Calculations with PBE in VASP are used to find a suitable share of Sb replaced by As for InSb (zinc blende). The target is a mean nearest-neighbour distance of 2.765 Å. The tolerance is 0.006 Å. Runs are possible only at the following settings: 0, 25, 50, 75 and 100 %.

The search starts at 0 %. The result is 2.874 Å.
The first run used the setting at one end of the range, and its value is too high. Only settings on one side of it remain. The next run uses 50 %. It gives 2.749 Å.
The results at 0 % and 50 % bracket the target. The next run therefore uses 25 %, which lies between them. It gives 2.779 Å.
No available setting meets the tolerance. The neighbouring settings 25 % and 50 % give results on either side of 2.765 Å. Of the two, 25 % comes closest, with 2.779 Å. Linear interpolation places the target near 37 %.